The task: among 9 crystals of space group P6_3mc, find one with a formation energy of 0.277 eV/atom, within 0.040 eV/atom. Each candidate is calculated in turn with BEEF-vdW in VASP. The volume per atom of every candidate is known from earlier calculations. Here they are.

| candidate | volume per atom (Å³) |
|---|---|
| MoSiC2 | 11.7 |
| WSiC2 | 11.8 |
| TiTaAlC | 14.1 |
| NbSiC2 | 12.4 |
| MoN | 10.2 |
| ZrTaAlC | 15.7 |
| TaAlMoC | 13.9 |
| Ga4SbP3 | 23.1 |
| TaSiC2 | 12.4 |

A rule from earlier results applies to crystals of space group P6_3mc. Those with a larger volume per atom mostly have a lower formation energy. So the volume per atom guides the choice.

First up: ZrTaAlC, with a formation energy of -0.637 eV/atom. That is too low. So a crystal with a smaller volume per atom comes next: MoSiC2, whose volume per atom is 11.7 Å³. It gives 0.257 eV/atom. Close enough. This is the crystal with a result near 0.277 eV/atom, and no more candidates are needed.